**Tuning the band gap of Sn5Se7S3 (Cm) by adjusting the shear strain between [010] and [100]**

This search looks for the shear strain between [010] and [100] that brings the band gap of Sn5Se7S3 (Cm) to 1.05 eV, with a tolerance of 0.01 eV, using LAK calculations run in VASP 6.6.1. The geometries were taken from an earlier relaxation with PBE+D3(BJ). Only the settings 0, +2.25, +4.5 and +6.75 % were available for the runs.

At 0 %, the starting point, the result is 1.20 eV. Since the value from the first run is too high and that run already used the end of the range, every remaining candidate lies on one side. The next candidate, +2.25 %, gives 1.14 eV.

The direction was right and the step too short. A run further on, at +4.5 %, gives 1.05 eV. The search is therefore complete after three runs.

For reference, every run from the preceding steps is collected here in chronological order.

\begin{tabular}{lr}
\hline
strain (\%) & band gap (eV) \\
\hline
0 & 1.20 \\
2.25 & 1.14 \\
4.5 & 1.05 \\
\hline
\end{tabular}